### Fe (bcc): finding the biaxial strain in the (001) plane that gives a chosen volume per atom

Which biaxial strain in the (001) plane brings the volume per atom of Fe (bcc) to 11.30 Å³, within 0.03 Å³? Calculations with PBE, carried out in VASP 6.6.1, settle this. Calculations can be run only at the settings -3, -1.5, 0, +1.5 and +3 %.

Starting at -3 %, we obtain 11.05 Å³. At this stage the value is too low. Because stretching a crystal usually gives it more volume, the search moves to -1.5 %. The result is 11.16 Å³. By a linear estimate, the target lies at about +0.4 %. The closest setting we can use is 0 %, which gives 11.32 Å³. The result falls within the tolerance around the target. The search is complete after three runs.